Task: find the pressure at which the lattice parameter a of ZnCdSn2O4 (Imm2) reaches 5.394 Å, within 0.004 Å. Calculations use LDA in CP2K 2026.2. The search is confined to 0, 1.5, 3 and 6 GPa, since runs are possible at these settings only.

Run 1 at 1.5 GPa: 5.364 Å.

The result so far is too low, and pressure usually shortens the lattice parameters. On that basis the search continues with 0 GPa, which returns 5.392 Å.

This is within tolerance of the target, and the search ends.